Here the question is at which share of Na replaced by Li the volume per atom of Na2CO3 (C2/m) comes to 11.95 Å³ (within 0.02 Å³). Calculations with PBE in SIESTA provide the answer. Runs are available at 0, 25, 50 and 100 % and at no other settings.

The first run, at 50 %, gives 11.29 Å³. This is too low, and a single run does not tell us which way to go, so we made a second run at 25 %. It gives 11.95 Å³. This is close enough to 11.95 Å³ to satisfy the tolerance, and the search stops at this point.